# A target bulk modulus among crystals of space group P2/m that contain copper

The question is which of 9 crystals of space group P2/m that contain copper has a bulk modulus of 173 GPa, to within 2 GPa. Candidates are calculated one after the other with EAM in LAMMPS.

For each candidate, earlier calculations provide the volume per atom. They are summarised below.

| candidate | volume per atom (Å³) |
|---|---|
| Fe2CoCu | 11.582 |
| Co4NiCu2Pt | 11.547 |
| Co3Ni2Cu3 | 11.309 |
| Co2CuAg3 | 14.478 |
| CoCuPt2 | 12.862 |
| CoNi2Cu | 11.168 |
| NiCu2Au | 13.020 |
| Co3Ni4Cu | 11.097 |
| Ti3Al2Cu | 16.441 |

Among crystals of space group P2/m that contain copper, a larger volume per atom mostly goes with a smaller value of the bulk modulus, according to earlier results. The search uses this relation.

The first candidate is Co4NiCu2Pt. Its bulk modulus comes out as 170 GPa. Since the result is too low, a candidate with a smaller volume per atom is chosen. Co3Ni2Cu3 has a volume per atom of 11.309 Å³ and gives 159 GPa. For Co3Ni2Cu3, the value moved the wrong way. The volume per atom alone does not determine the result. Further candidates are examined. Since the result is too low, a candidate with a smaller volume per atom is chosen. Co3Ni4Cu has a volume per atom of 11.097 Å³ and gives 174 GPa. It meets the target of 173 GPa within the tolerance. The search ends after three runs.